Strain along [11-20] under uniaxial stress and the band gap of LiNbO3 (R3c)

PBE calculations in the unnamed code locate the strain along [11-20] under uniaxial stress that gives LiNbO3 (R3c) a band gap of 3.484 eV, within 0.005 eV. The available runs cover 0, +0.8, +1.6 and +2.4 % and no settings in between.

We start at 0 % and obtain 3.536 eV. The search opens at the extreme end of the range, and the result there is too high. That leaves settings on one side only. We run +1.6 % next and obtain 3.483 eV. The result lies within the tolerance, which ends the search after two runs.